Goal: find the biaxial strain in the (0001) plane at which the density of BaMnO3 (P6_3/mmc) reaches 6.05 g/cm³, within 0.02 g/cm³. Calculations with PBEsol in GPAW answer this. Calculations are available at -1.5, -0.75, 0, +0.75 and +1.5 % and at no other settings.

The first run, at 0 %, gives 5.90 g/cm³. Next run: −1.5 %, chosen because the value is too low and stretching a crystal usually lowers its density. It gives 6.06 g/cm³. The search ends with this run, as the result lies within the tolerance. Interpolated between runs, the point of exactly 6.05 g/cm³ lies near −1.406 %.